**Selection from sheets that contain tellurium on the basis of work function**

A crystal with a work function of 3.72 eV, within 0.02 eV, was searched for among 10 sheets that contain tellurium. To this end, the work function was computed with Quantum ESPRESSO, using PBE+D3(BJ), for one candidate at a time.

The following table lists the candidates together with their mean nearest-neighbour distance, taken from earlier calculations.

| candidate | form | mean nearest-neighbour distance (Å) |
|---|---|---|
| InSbTe3 | single layer | 2.9741 |
| CuTe | 4 layers | 2.5972 |
| As2TeC2 | single layer | 2.0877 |
| Ge2P2Te | single layer | 2.4274 |
| SiTe2 | 5 layers | 2.7132 |
| In2Te3 | 2 layers | 2.9347 |
| LaTe3 | single layer | 3.1721 |
| In3Te4 | single layer | 2.9353 |
| SnTe2 | parallel, Te over Te | 2.9540 |
| B2TeS2 | parallel, S over S | 2.0455 |

Earlier results for sheets that contain tellurium show that those with a larger mean nearest-neighbour distance mostly have a larger work function. This trend was used to guide the choice of candidates.

1. The calculation for LaTe3, chosen as the first candidate, yielded 4.97 eV.
2. The value being above the target, the next candidate was As2TeC2, which has a smaller mean nearest-neighbour distance (2.0877 Å). It gave 4.66 eV.
3. This result is too high, so a crystal with a smaller mean nearest-neighbour distance was chosen next: B2TeS2, whose mean nearest-neighbour distance is 2.0455 Å. It gave 3.71 eV.

Agreement within the tolerance was thereby obtained, and the search among the crystals was ended after three runs.